The search is for one of 10 sheets that contain selenium with a minimum direct gap of 2.596 eV, give or take 0.060 eV. Each candidate is calculated in turn with PBE+D3(BJ) in Quantum ESPRESSO.

The mean nearest-neighbour distance of every candidate is known from previous calculations. Here they are:

```
candidate                             form  mean nearest-neighbour distance (Å)
GaInSeS      turned 180°, Se over a hollow                                 2.51
GaSbTeSe2                     single layer                                 2.76
Bi2TeSe2              parallel, Se over Se                                 2.94
SnSe2                             5 layers                                 2.73
InSb3Te3Se3                   single layer                                 2.85
GaInSe2            turned 180°, Se over Se                                 2.57
Sb2Te2Se           turned 180°, Te over Sb                                 2.95
Ga2SeS                        single layer                                 2.41
Al2SeS                parallel, Se over Al                                 2.38
InSe                  parallel, Se over Se                                 2.66
```

Previous results give us a rule of thumb for sheets that contain selenium. When their mean nearest-neighbour distance is larger, their minimum direct gap is mostly smaller, and this guides the choice.

The first candidate is Sb2Te2Se, with a minimum direct gap of 0.436 eV.

The result is below the target, so we turn to a crystal with a smaller mean nearest-neighbour distance, namely Al2SeS (2.38 Å), which gives 2.558 eV.

So this is the crystal we set out to find, and it took two runs to get there.